Which of 10 crystals that contain sulfur reaches a band gap of 2.333 eV, within 0.060 eV? We compute candidates one by one using HSE06@PBE in GPAW. We take structures that were relaxed beforehand with r2SCAN, not with the method of these calculations.

The mean atomic mass is already known for every candidate:

```
candidate,structure,mean atomic mass (u)
ZnCd2S3,I-4m2,64.40
RuS2,Pa-3,55.06
SiS2,P6_222,30.74
Pb2SeS,Cm,131.36
Zn3HgS4,Pm,65.62
YTaS4,C2/c,66.35
Cd3Pb9Te6Se4S2,C2/m,139.48
ZnCd3S4,Cm,66.36
ZnIn2S4,Ama2,60.47
Ba4Zr3HfS12,P-1,69.31
```

Earlier results for crystals that contain sulfur show that those with a higher mean atomic mass mostly have a smaller band gap. This guides the choice of candidates.

We start with ZnCd2S3 and get 2.256 eV. The result lies below the target. Next is ZnIn2S4, whose mean atomic mass is lower (60.47 u), and it yields 2.360 eV. The result meets the target of 2.333 eV, so this crystal is the answer.